Locating the strain along [111] under uniaxial stress at which SrCa3F8 (Pm-3m) attains a given volume per atom

At what strain along [111] under uniaxial stress does the volume per atom of SrCa3F8 (Pm-3m) reach 14.82 Å³, within 0.01 Å³? We answer this with MACE-MPA-0 calculations in MACE 0.3.16. Runs are limited to 0, +1, +2 and +3 %, and no intermediate settings are available.

At +1 %, the starting point, the result is 14.87 Å³.

Physically, stretching a crystal usually gives it more volume. As the value so far is too high, the next run was made with 0 %, which yields 14.82 Å³. This agrees with the target of 14.82 Å³ within the tolerance, and the search ends after two runs.